Screening of crystals that contain lutetium for a chosen shear modulus

Using MACE 0.3.16 with MACE-MPA-0, shear modulus is calculated candidate by candidate to find which of 13 crystals that contain lutetium reaches 78 GPa within 4 GPa.

As a starting point, the table below gives the volume per atom of each candidate from earlier calculations.

\begin{tabular}{lrr}
\hline
candidate & structure & volume per atom (Å³) \\
\hline
LuYAl2O6 & P4/mmm & 10.0 \\
Lu3GaN4 & Pm-3m & 12.6 \\
LuSc2N3 & P-3m1 & 12.1 \\
LuY3Si6N8O6 & Cm & 11.9 \\
LuTiSeO6 & P312 & 12.0 \\
NaLuZr2O6 & Fm-3m & 14.1 \\
La3Lu4YO12 & Pm & 14.4 \\
LuTaO4 & I-4m2 & 14.5 \\
LuYTa2O8 & C2 & 12.3 \\
Ba2LuNbO6 & Fm-3m & 15.1 \\
Ce2LuYO6 & Pm & 14.4 \\
Lu2NbAlO7 & Cm & 14.4 \\
Lu2GaInO6 & P-6m2 & 13.1 \\
\hline
\end{tabular}

Within crystals that contain lutetium, previous results link a larger volume per atom mostly to a lower shear modulus. The next candidate is chosen with this in mind.

1. First in line is LuSc2N3, with a shear modulus of 160 GPa.
2. A larger volume per atom is needed, and Ba2LuNbO6 (15.1 Å³) is calculated next, returning 81 GPa.

This identifies the crystal sought, which concludes the search.